Which of 14 crystals that contain ruthenium has a mean nearest-neighbour distance of 2.803 Å, within 0.030 Å? Candidates are calculated one at a time, using CHGNet 0.3.0 in the chgnet package.

The table below gives the known mean atomic mass of each candidate.

| candidate | mean atomic mass (u) |
|---|---|
| SrRuO3 (I4/mcm) | 47.3 |
| TiRu (CsCl type) | 74.5 |
| HfRu (CsCl type) | 139.8 |
| RuSi2 (fluorite) | 52.4 |
| Ru3Mo (Cu3Au type) | 99.8 |
| Al4Ir2Ru2Mo (P3m1) | 87.8 |
| La2AlRuO6 (P4/mmm) | 50.2 |
| CoRu3Si4 (Pm) | 59.3 |
| Ba2TaRuO6 (Fm-3m) | 65.3 |
| ZrRu (CsCl type) | 96.1 |
| FeRuSb2O6 (R3) | 49.6 |
| Ni3Ru (Pmmn) | 69.3 |
| RuW7 (Im-3m) | 173.5 |
| PtRu3 (Cu3Au type) | 124.6 |

For crystals that contain ruthenium, mean atomic mass and mean nearest-neighbour distance tend to rise together. Earlier results show a higher mean atomic mass mostly paired with a larger mean nearest-neighbour distance. This steers the choice.

The search starts with Ru3Mo. The result is 2.729 Å. This undershoots. The search turns to HfRu, whose mean atomic mass is higher at 139.8 u. The result is 2.812 Å. This is the crystal sought. The search ends.